Finding a suitable minimum direct gap among crystals that contain potassium

This example shows how to search 8 crystals that contain potassium for a minimum direct gap of 2.97 eV, to within 0.07 eV, by calculating the minimum direct gap of one candidate at a time with PBE in VASP. Earlier calculations provide the following values of the formation energy for the candidates.

| candidate | formation energy (eV/atom) |
|---|---|
| KLaO2 (R-3m) | -2.673 |
| KNbO3 (Amm2) | -2.562 |
| RbKAu6S4 (Cm) | -0.333 |
| KSbSe2 (P2/c) | -0.707 |
| K2HgSiSe4 (I-4) | -0.760 |
| K6ZnSe4 (P6_3mc) | -1.085 |
| K8Te3Se (Pm-3m) | -1.044 |
| KInH2O2 (Amm2) | -1.011 |

Among crystals that contain potassium, a higher formation energy has mostly gone with a smaller minimum direct gap in earlier results, and this helps us decide what to try next. Our first calculation is for RbKAu6S4, and it gives 1.42 eV. That is too low, so we pick a crystal with a lower formation energy: K6ZnSe4, whose formation energy is -1.085 eV/atom. It gives 1.69 eV. Since the value is too low, we look for a lower formation energy. KNbO3 has -2.562 eV/atom, and its result is 3.07 eV. Here the search finishes, and it has not turned up the crystal we wanted. Based on our results and on the rule used to choose candidates, a formation energy between -2.562 eV/atom and -1.085 eV/atom would be expected, but none of the candidates still untried has one. Of everything we computed, KNbO3's value of 3.07 eV was the closest.